**Search of crystals with the spinel structure for a wanted Young's modulus**

Here the task is to pick, out of 9 crystals with the spinel structure, one whose Young's modulus is 175.6 GPa, within 3.0 GPa. Each candidate is run separately with PBE in VASP. For each candidate, the mean nearest-neighbour distance is available from earlier calculations:

```
candidate,mean nearest-neighbour distance (Å)
ZnIn2O4,2.100
ZnAl2O4,1.939
Lu2ZnS4,2.483
Mg2SnO4,2.025
Mg2PbO4,2.105
MgGa2O4,2.001
ZnGa2O4,2.008
Al2CuO4,1.936
Sc2CdO4,2.149
```

To pick the next candidate, it helps that earlier results for crystals with the spinel structure show the Young's modulus mostly falling as the mean nearest-neighbour distance rises: a larger mean nearest-neighbour distance tends to mean a lower Young's modulus. First up is Sc2CdO4, which gives 149.7 GPa. Too low. Moving to a smaller mean nearest-neighbour distance, the next candidate is ZnIn2O4 at 2.100 Å, giving 152.5 GPa. Since the result is below the target, I picked Mg2SnO4, with a smaller mean nearest-neighbour distance of 2.025 Å, and got 173.6 GPa. Close enough: this is the crystal that was wanted.